**Tuning the lattice parameter a of Mo (bcc) by pressure**

The task is to locate the pressure at which Mo (bcc) reaches a lattice parameter a of 3.135 Å, with a tolerance of 0.001 Å. Calculations were done with r2SCAN in GPAW 26.7.0. Runs are available only at 0, 1.5, 3 and 4.5 GPa.

Run 1 was made at 0 GPa and gave 3.153 Å. At this stage the value is too high. Given that pressure usually shortens the lattice parameters, 1.5 GPa is the setting to try. It returns 3.147 Å. On a linear estimate the target lies at about 4.5 GPa. Running at the nearest available setting, 4.5 GPa, yields 3.136 Å. This lies within tolerance of the target of 3.135 Å, and the search ends after three runs.

Each run discussed so far appears in the following table, listed in the order it was made.

| pressure (GPa) | a (Å) |
|---|---|
| 0 | 3.153 |
| 1.5 | 3.147 |
| 4.5 | 3.136 |